## How the biaxial strain in the (110) plane sets the maximum zone-centre phonon frequency without LO shift of AlP (zinc blende)

The task: find the biaxial strain in the (110) plane at which AlP (zinc blende) has a maximum zone-centre phonon frequency without LO shift of 461.66 cm⁻¹, give or take 1.00 cm⁻¹. Calculations with PBE, run in SIESTA 5.4.2, will answer it. For this question, the allowed settings are -3, -2, -1 and 0 %. A run at any other setting is not possible.

Starting at -1 %, the result is 442.02 cm⁻¹.

Since the result is too low and a single run cannot show the direction, we try -3 % next, which gives 461.26 cm⁻¹. Since this lies within the tolerance, no further runs are needed.